### Mg (hcp): finding the biaxial strain in the (0001) plane that gives a chosen phonon-limited resistivity at 300 K

This section determines the biaxial strain in the (0001) plane at which Mg (hcp) attains a phonon-limited resistivity at 300 K of 3.80 μΩ cm, with a tolerance of 0.04 μΩ cm. All runs use PBEsol in the unnamed plane-wave code. Only the settings -3, -1.5, 0, +1.5 and +3 % can be computed.

A first calculation at +1.5 % gives 4.09 μΩ cm.

This is too high. One run does not show which way to go, so a second run follows at -1.5 %. It gives 3.68 μΩ cm.

A straight line through the last two runs reaches the target at about -0.6 %. The nearest available setting is 0 %, and it gives 3.79 μΩ cm.

The target is reached at 0 %, where the value is 3.79 μΩ cm. This took three runs.